I want to find the share of Si replaced by C at which Si (diamond) has a lattice parameter a of 5.27 Å, to within 0.06 Å. The runs use PBEsol in VASP. Runs are possible only at the following settings: 0, 12.5, 62.5, 87.5 and 100 %.

Starting at 0 %, the calculation gives 5.44 Å. The starting point was the extreme setting, and the value it produced was too high. Because no setting lies further out, the remaining candidates are all on one side. Running 12.5 % gives 5.16 Å. The search ends without a match. The target of 5.27 Å lies between the results of 0 % and 12.5 %, which are neighbours among the available settings, yet both fall outside the tolerance. 12.5 % comes closest, at 5.16 Å. Interpolating linearly between the two gives about 8 % for the target.